### Screening crystals of space group I4mm by mean nearest-neighbour distance

Among 8 crystals of space group I4mm, one with a mean nearest-neighbour distance of 2.056 Å, within 0.040 Å, was sought. Candidates were calculated one after another with SevenNet-l3i5 in SevenNet 0.13.0.

Each candidate's mean atomic mass was available in advance and is tabulated here.

```
candidate,mean atomic mass (u)
WSnO5,54.6
WGeO5,48.1
WSiO5,41.7
CeNi2SiGe,71.6
HfTa2Nb2N5,79.6
TaWGe,145.8
SrSc2HfGe2,83.5
Zr4Ti4CuAg3,78.6
```

The search drew on earlier results for crystals of space group I4mm, in which a higher mean atomic mass mostly coincided with a larger mean nearest-neighbour distance. For WSnO5, the first candidate, the result was 1.886 Å. Too low. A higher mean atomic mass was sought, and Zr4Ti4CuAg3, at 78.6 u, gave 2.846 Å. Since the value exceeded the target, CeNi2SiGe was chosen for its lower mean atomic mass of 71.6 u. Its result was 2.488 Å. Across three runs, the closest result was 1.886 Å, obtained for WSnO5. The search rule and these results indicated that the wanted crystal should have a mean atomic mass between 54.6 u and 71.6 u. None of the untried candidates fell between these values, so the search ended without a match.